## Target mean nearest-neighbour distance for Ba2NbFeO6 (P4/mmm) and the biaxial strain in the (001) plane that gets there

We want the biaxial strain in the (001) plane that brings the mean nearest-neighbour distance of Ba2NbFeO6 (P4/mmm) to 2.148 Å, give or take 0.003 Å. Calculations with PBEsol, run in VASP, are used to find it. Worth bearing in mind that runs are limited to -3, -1.5, 0, +1.5 and +3 %.

First run at 0 %: 2.138 Å. Because stretching a crystal usually moves its atoms apart, and the current value is too low, +3 % is the setting to try next. It gives 2.162 Å. A straight line through the last two runs reaches the target at about +1.3 %. The nearest setting available is +1.5 %, which gives 2.150 Å. Inside the tolerance, so no further runs are needed. Three runs in all.